The band gap of 11 crystals that contain arsenic is to be calculated with revPBE in PySCF, one candidate at a time, until one meets 1.7 eV within 0.1 eV. The crystal structures used here had been relaxed beforehand with a different method, PBEsol.

The following table collects the mean atomic mass, which is known in advance for all candidates.

| candidate | structure | mean atomic mass (u) |
|---|---|---|
| AgPbAs | P4_2/mmc | 130.0 |
| Al2GaAs3 | P3m1 | 58.1 |
| Al2SbAs | P3m1 | 62.7 |
| MoAsP | Cm | 67.3 |
| Al4As3P | Pm | 45.5 |
| K5AuAsP | P6_3mc | 62.3 |
| GaAlAs2 | R3m | 61.6 |
| Sb3AsS3 | R3m | 76.6 |
| In2AsP | R3m | 83.9 |
| In4As3P | Pm | 89.4 |
| In2AsP | P-4m2 | 83.9 |

Previous results for crystals that contain arsenic suggest that their band gap mostly falls as the mean atomic mass rises, being smaller where the mean atomic mass is higher. This relation guided which candidates were tried. The first calculation, for In2AsP (R3m), yields 0.2 eV. The result is below the target, so Al4As3P, with a lower mean atomic mass of 45.5 u, is calculated next and gives 1.8 eV. This is the crystal that was sought, and the search ends here.